## A target volume per atom among crystals of space group P-42m

The workflow calculates the volume per atom of 11 crystals of space group P-42m, one at a time. It stops when a result lies within 0.5 Å³ of 21.9 Å³. The calculations use r2SCAN in the unnamed code. The table below gives the known mean atomic mass of each candidate.

```
candidate   mean atomic mass (u)
ScAlGa2N4                  33.43
Ta2SiGe4Pb                110.96
Zn2CdSb2P4                 67.84
Al2HgS4                    54.68
Mg2ZnAs2P4                 43.08
ZrCoAs                     75.03
In2HgS4                    79.78
ZnAl2Te4                   89.96
YAl2InN4                   39.21
NaLuRhSb                  105.66
Al4SbAs2P                  51.31
```

For crystals of space group P-42m, earlier results show a trend. Where the mean atomic mass is higher, the volume per atom is mostly larger. The choice of candidates follows this trend.

1. The search starts with In2HgS4. The result is 26.1 Å³.
2. This result is too high. The next candidate therefore has a lower mean atomic mass. It is Al2HgS4, with a mean atomic mass of 54.68 u. Its result is 22.7 Å³.
3. From the two latest results, a linear estimate puts the target at a mean atomic mass of 48.77 u. The next candidate is Al4SbAs2P, whose mean atomic mass is 51.31 u. The calculation gives 23.8 Å³.
4. The result for Al4SbAs2P moved away from the target, against the rule of thumb. So the mean atomic mass is not all that counts. The search continues. Since the value is too high, the next crystal needs a lower mean atomic mass. Mg2ZnAs2P4 has a mean atomic mass of 43.08 u. Its calculated value is 21.7 Å³.

This is the crystal the search was looking for. It was found after four runs.